The question is at which pressure the lattice parameter c of Cd3TeC (Pmmm) reaches 6.9513 Å, within 0.0090 Å. Calculations with PBE in CP2K provide the answer. Only the settings 0, 1, 2 and 4 GPa can be examined, as the runs are restricted to these values.

Starting at 0 GPa, the calculation gives 7.1280 Å. It is known that pressure usually shortens the lattice parameters. As the result so far was too high, the search continued with 2 GPa, yielding 7.0328 Å. The straight line connecting the two latest results crosses the target at about 3.7 GPa, and the nearest available choice, 4 GPa, gives 6.9534 Å. This is close enough to the target of 6.9513 Å, and the search ended after three runs.